Identifying a crystal with the target minimum direct gap among crystals of four elements

The aim is to find, among 10 crystals of four elements, a crystal whose minimum direct gap is within 0.09 eV of 0.76 eV. Each candidate is calculated in turn with r2SCAN+D3(BJ)-ATM in the unnamed code. The structures had been relaxed with r2SCAN before these calculations.

Each candidate's mean atomic mass, already known, is listed in the table.

| candidate | mean atomic mass (u) |
|---|---|
| ScIn2Cu3O6 (C2/m) | 47 |
| CuCSN (P6_3mc) | 30 |
| BaCdSO (Cmcm) | 74 |
| Al3In3Sb5As (Pmm2) | 92 |
| BaZnSO (Cmcm) | 63 |
| ZrHf2SiO8 (R3m) | 50 |
| AlInBAs3 (Cm) | 63 |
| TaNbV2O10 (Pm) | 38 |
| Al2SiGeO7 (Cm) | 24 |
| Cd3Hg2Se2S3 (R3m) | 99 |

For crystals of four elements, earlier results indicate that the minimum direct gap is mostly smaller where the mean atomic mass is higher. This guides the choice.

We start with CuCSN, whose minimum direct gap comes out as 2.67 eV.

Since the result is too high, we turn to a higher mean atomic mass and take BaZnSO (63 u). It gives 2.97 eV.

The result for BaZnSO moved away from the target, against the rule of thumb, so the mean atomic mass is not all that counts. The search continues. Being too high, the result calls for a higher mean atomic mass. Al3In3Sb5As, with 92 u, gives 0.78 eV.

It is thus the crystal sought, identified after three runs.